A search was made for the strain along [111] under uniaxial stress that brought the volume per atom of BaTe (rock salt) to 42.198 Å³, within 0.040 Å³, using calculations with PBEsol in VASP. Runs were possible only at the following settings: -4.5, -3, -1.5 and 0 %.

The search began at 0 %, where the result was 42.303 Å³.

The current value was too high, and because stretching a crystal usually gives it more volume, the search turned to the side this implied. At -1.5 % the result was 42.104 Å³. Between the neighbouring settings -1.5 % and 0 % the value passed the target of 42.198 Å³, yet both results remained outside the tolerance. Setting -1.5 % gave the closest value, 42.104 Å³, and a straight line through the two results reached the target near -0.8 %.